Maximum zone-centre phonon frequency without LO shift of crystals of space group R-3m: search for a target value

Calculations with PBEsol in Quantum ESPRESSO determine the maximum zone-centre phonon frequency without LO shift of 12 crystals of space group R-3m, one at a time, until one comes to 470.60 cm⁻¹, within 20.00 cm⁻¹.

Earlier calculations provide the mean nearest-neighbour distance of all candidates. They are listed here.

| candidate | mean nearest-neighbour distance (Å) |
|---|---|
| MgHgS2 | 2.3788 |
| Al2PN | 2.2198 |
| CoAgO2 | 2.0744 |
| KInS2 | 2.7722 |
| CuInS2 | 2.2318 |
| Al2CO | 1.9549 |
| Ca2PCl | 2.8485 |
| RbTaN2 | 2.3054 |
| KGaO2 | 2.1909 |
| BaHgO2 | 2.1403 |
| MgPbSe2 | 2.8364 |
| Rh | 2.6679 |

Earlier data on crystals of space group R-3m show that the maximum zone-centre phonon frequency without LO shift is mostly lower where the mean nearest-neighbour distance is larger. This holds for crystals of space group R-3m and directs the search. The search starts with CuInS2, which gives 432.00 cm⁻¹. The target lies above this value, so KGaO2, at a smaller mean nearest-neighbour distance of 2.1909 Å, is calculated next: 545.67 cm⁻¹. The target lies below this value, so Al2PN, at a larger mean nearest-neighbour distance of 2.2198 Å, is calculated next: 482.99 cm⁻¹. This is the crystal that was looked for, and the search ends.